Target: maximum zone-centre phonon frequency without LO shift of 1003 cm⁻¹, tolerance 10 cm⁻¹. Candidates: 9 crystals of space group Pm. Method: PBE. Program: VASP. Calculations are made one candidate at a time.

The candidates and their mean nearest-neighbour distance, as obtained in earlier calculations:

```
candidate   mean nearest-neighbour distance (Å)
BeCd2HgTe4                               2.6634
BeCd2HgS4                                2.3444
GaAl3N4                                  1.9081
Cs3KAg2Sb2                               3.2901
Al3InAs2P2                               2.4469
In3BN4                                   1.8752
Sc3GaN4                                  2.0796
Al2Ga2P3N                                2.1694
BeCd2HgSe4                               2.4691
```

Earlier results for crystals of space group Pm show that those with a larger mean nearest-neighbour distance mostly have a lower maximum zone-centre phonon frequency without LO shift. This guides the choice of candidates. The first candidate is BeCd2HgSe4. Its maximum zone-centre phonon frequency without LO shift is 461 cm⁻¹. Since the value falls short of the target, the search moves to a smaller mean nearest-neighbour distance. GaAl3N4, at 1.9081 Å, gives 716 cm⁻¹. To raise the result, In3BN4 is chosen, whose mean nearest-neighbour distance is smaller (1.8752 Å). Its value is 1004 cm⁻¹. The result agrees with the target of 1003 cm⁻¹ within the tolerance. This crystal is therefore the one sought, found after three runs.